We search 10 crystals of space group Pm-3n for a density of 3.475 g/cm³, allowing 0.600 g/cm³. One candidate at a time is calculated with PBEsol in VASP 6.6.1. Each candidate comes with its mean atomic mass, which is already known:

```
candidate,mean atomic mass (u)
Nb3O,73.7
Ni,58.7
Ir,192.2
Ru,101.1
Nb3Sn,99.4
Re,186.2
Ge,72.6
Cr,52.0
Ga,69.7
P,31.0
```

The choice of candidate rests on a trend from earlier results for crystals of space group Pm-3n. Those with a higher mean atomic mass mostly show a higher density.

1. The first candidate is Ga, with a density of 6.375 g/cm³.
2. The result is too high. With a lower mean atomic mass of 52.0 u, Cr is next and gives 7.661 g/cm³.
3. The rule of thumb fails for Cr, whose result moved away from the target. The mean atomic mass is therefore not the only thing that counts. Since the value is too high, the next candidate should have a lower mean atomic mass. That is P, at 31.0 u, and it yields 3.690 g/cm³.

This crystal is the one sought, and the search ends.